Here the question is which of 14 crystals of space group P6_3/mmc reaches a transverse speed of sound of 2.642 km/s, within 0.090 km/s. The candidates are calculated with SevenNet-0 in SevenNet, one at a time.

The mean atomic mass is already known for every candidate and is listed in the table below.

| candidate | mean atomic mass (u) |
|---|---|
| V2Mo | 66 |
| Zn2Al2O5 | 29 |
| MoB2 | 39 |
| Al | 27 |
| TiNi2Sb | 72 |
| Ti2GaCo3 | 57 |
| TaB2 | 68 |
| Zn2Ga2O5 | 39 |
| LiTaSe2 | 86 |
| KLaO2 | 53 |
| Zn2In2O5 | 49 |
| Zr2SnC | 78 |
| Zn3Al | 56 |
| Ca3BPO3 | 26 |

The choice is guided by earlier results for crystals of space group P6_3/mmc. In these, a higher mean atomic mass mostly comes with a lower transverse speed of sound. We begin with Al. Its transverse speed of sound comes out as 2.885 km/s. Too high. Zn2Al2O5, with a higher mean atomic mass of 29 u, comes next. It yields 3.421 km/s. Zn2Al2O5 does not behave as the rule of thumb predicts, since its result moved away from the target. So other factors besides the mean atomic mass play a part, and the search continues. Since the value is too high, a candidate with a higher mean atomic mass is chosen, namely Zn2In2O5 (49 u). The calculation gives 2.597 km/s. With this result the search ends: this crystal is the one that was looked for.